In this search, the setting that changes is the pressure, and the goal is a density of 7.346 g/cm³ for KTaO3 (cubic perovskite), within 0.030 g/cm³. All runs use LAK in VASP 6.6.1. It helps to keep in mind that the calculations cover just 0, 5, 10, 15 and 20 GPa, and nothing beyond these settings.

A first calculation at 5 GPa yields 7.048 g/cm³. With the current result too low, physics offers a clear hint: pressure raises the density. Following that hint, the search moves to 10 GPa, which gives 7.196 g/cm³. Following a straight line through the latest two runs leads to roughly 15.1 GPa. At 15 GPa, the closest setting, the value is 7.335 g/cm³. That result lies within the tolerance, and the search ends here, after three runs.